Finding the share of Cu replaced by Pd that gives Cu3Ag3Sn2 (Pmm2) a chosen volume per atom

At what share of Cu replaced by Pd does the volume per atom of Cu3Ag3Sn2 (Pmm2) reach 17.21 Å³, to within 0.03 Å³? We answer this with calculations using SevenNet-0 in SevenNet. The runs are restricted to 0, 33.3, 50, 83.3 and 100 %, and no other settings can be used.

The first run, at 83.3 %, gives 17.57 Å³. The result is above the target. To find which way to go, we make a second run at 50 %, which gives 17.32 Å³. A linear estimate from the last two runs puts the target at about 35 %. The nearest setting we can use is 33.3 %, giving 17.19 Å³. That is within the tolerance, so the search finishes after three runs.